## SnC (P6_3mc): setting the minimum direct gap by biaxial strain in the (0001) plane

For SnC (P6_3mc), runs with PBEsol in GPAW 26.7.0 search for the biaxial strain in the (0001) plane that brings the minimum direct gap to 0.418 eV, within 0.020 eV. Runs are possible only at 0, +1.2, +2.4 and +3.6 %.

With 0 % as the starting point, the value is 0.868 eV. Too high: that was the outcome of the first run, made at the end of the available range. With the search now confined to one side, +1.2 % is tried next and gives 0.757 eV. Since the last step fell short, the next run goes further, to +2.4 %, and gives 0.589 eV. Following a straight line through the last two runs leads to about +3.6 %. At +3.6 %, nearest to that, the result is 0.423 eV. The target of 0.418 eV is met within the tolerance, and the search is complete after four runs.

Each run named in the text is listed here, earliest first.

```
strain (%)  minimum direct gap (eV)
0                             0.868
1.2                           0.757
2.4                           0.589
3.6                           0.423
```